We determine, with PET-OMat-S in UPET 0.3.1, the biaxial strain in the (10-10) plane at which NiAs (NiAs type) attains a density of 7.78 g/cm³ to within 0.01 g/cm³. The accessible settings are restricted to -1, 0, +1 and +2 %.

At 0 %, the result is 7.72 g/cm³.

The value is too low. Since stretching a crystal usually lowers its density, the next setting is -1 %, which gives 7.78 g/cm³.

This meets the target of 7.78 g/cm³ within tolerance, ending the search after two runs.